The question is which of 15 films that contain oxygen has a band gap of 1.359 eV, within 0.100 eV. The band gap is calculated with PBEsol in VASP 6.6.1, one candidate at a time. Earlier calculations give the mean nearest-neighbour distance of every candidate, listed below.

| candidate | crystal structure | film | mean nearest-neighbour distance (Å) |
|---|---|---|---|
| BiPO4(001) | Cmcm | 14.4 Å | 1.678 |
| LaScO3(100) | Pnma | 5.8 Å | 2.072 |
| YVO4(110) | I4_1/amd | 10.1 Å | 1.801 |
| ScGaHgO4(11-20) | R3m | 6.7 Å | 1.968 |
| YZnPO(11-20) | R-3m | 7.7 Å | 2.252 |
| CsInO2(11-20) | P6_3/mmc | 8.5 Å | 2.311 |
| NaNbO3(11-20) | R3c | 5.5 Å | 1.970 |
| Li2GeO3(100) | Cmc2_1 | 14.4 Å | 1.801 |
| HfTiO4(110) | Pmc2_1 | 10.7 Å | 1.872 |
| HfSnO4(110) | I4_1md | 9.6 Å | 2.009 |
| CO2(0001) | P3_221 | 6.1 Å | 1.319 |
| RuGeO4(010) | Cmmm | 9.5 Å | 1.892 |
| Li2PdO2(010) | Immm | 5.7 Å | 1.926 |
| TiO2(001) | Pnma | 18.1 Å | 1.832 |
| Ba2Bi2Se3O2(010) | C2/m | 4.2 Å | 2.370 |

To pick the next candidate, it helps that earlier results for films that contain oxygen show the band gap mostly falling as the mean nearest-neighbour distance rises: a larger mean nearest-neighbour distance tends to mean a smaller band gap.

I began with Li2GeO3(100) and got a band gap of 3.710 eV. With the last result too high, YZnPO(11-20) follows (mean nearest-neighbour distance 2.252 Å, which is larger), and it gives 1.412 eV. Close enough: this is the crystal that was wanted.